We searched for the strain along [0001] under uniaxial stress that brought the volume per atom of HfFe2 (P6_3/mmc) to 13.96 Å³, within 0.01 Å³, using PET-OMat-S calculations performed with UPET. The grid of settings comprised 0, +0.75, +1.5 and +2.25 % only.

A first calculation was made at 0 % and gave 13.91 Å³. Because stretching a crystal usually gives it more volume, and the result up to that point was too low, +0.75 % was chosen next. It gave 13.96 Å³. This was within the tolerance, and the search ended.